The film height of ZrHfS4 (single layer) depends on the biaxial strain in its plane. We look for the biaxial strain in its plane that gives 2.84 Å, within 0.01 Å. For this we run r2SCAN calculations in VASP. The runs are limited to 0, +1.5, +3 and +6 %.

At 0 %, the first run gives 2.89 Å.
The first run used the setting at one end of the range, and its result was too high. Only settings on one side of it are left. The next run uses +1.5 %. It gives 2.84 Å.
The tolerance is met. The search took two runs in total.